# Tuning the density of Ta2WCN2 (Pm) through the strain along [001] under uniaxial stress

For Ta2WCN2 (Pm), the strain along [001] under uniaxial stress is varied until the density reaches 14.03 g/cm³ within 0.01 g/cm³, with each run calculated by r2SCAN in VASP. At settings other than 0, +1.2, +2.4 and +3.6 %, no runs could be done.

The search begins at 0 %, and the result there is 14.27 g/cm³. Up to this point the value was too high. It is known that stretching a crystal usually lowers its density, so the search moved to +1.2 % and obtained 14.19 g/cm³. A straight line through the last two runs reaches the target at about +3.6 %. The nearest available setting is +3.6 %, which gives 14.03 g/cm³. This is within the tolerance, so the search ended after three runs.

The runs described so far are summarised below in the order in which they were made.

```
strain (%),density (g/cm³)
0,14.27
1.2,14.19
3.6,14.03
```